Screening of crystals that contain gallium for a target minimum direct gap

A minimum direct gap of 2.6 eV, within 0.1 eV, is the target for a search among 12 crystals that contain gallium. The calculations use SCAN in VASP, one candidate after another. Relaxation of the crystal structures was done first, with PBEsol.

For each candidate, the mean atomic mass is already available:

```
candidate           mean atomic mass (u)
AlGa5N6 (P31m)                        38
GaIn3P4 (P3m1)                        67
Al2GaInO6 (Cm)                        33
AlGa5P6 (P31m)                        47
Y2GaInO6 (P-6m2)                      46
AlGa5Sb6 (P31m)                       92
Zn2GaAgS4 (Pmn2_1)                    55
GaCuSe2 (I-42d)                       73
Al2GaInS6 (R3)                        43
Ga2InBP4 (Pm)                         49
AlGa5As6 (P31m)                       69
YGaN2 (R-3m)                          47
```

Earlier results for crystals that contain gallium show that those with a higher mean atomic mass mostly have a smaller minimum direct gap. This guides the choice among the candidates.

First comes Al2GaInS6. Its minimum direct gap is 2.4 eV.

The value is too low. With a lower mean atomic mass of 38 u, AlGa5N6 is next and gives 2.6 eV.

This crystal meets the target of 2.6 eV within the tolerance and is the one that was looked for.